### The minimum direct gap of ZrTiO4 (Pmma) as a function of biaxial strain in the (001) plane, with a search for a target value

The question is which biaxial strain in the (001) plane brings the minimum direct gap of ZrTiO4 (Pmma) to 2.32 eV within 0.02 eV. I calculate this with PBE in the unnamed plane-wave code. My calculations cover -4.5, -3, -1.5 and 0 % and nothing else.

I start at 0 %, which gives 2.20 eV.

The first run uses the setting at one end of the range and gives a value that is too low. Only settings on one side remain, so -1.5 % comes next. It gives 2.32 eV.

This result is within the tolerance, which ends the search after two runs.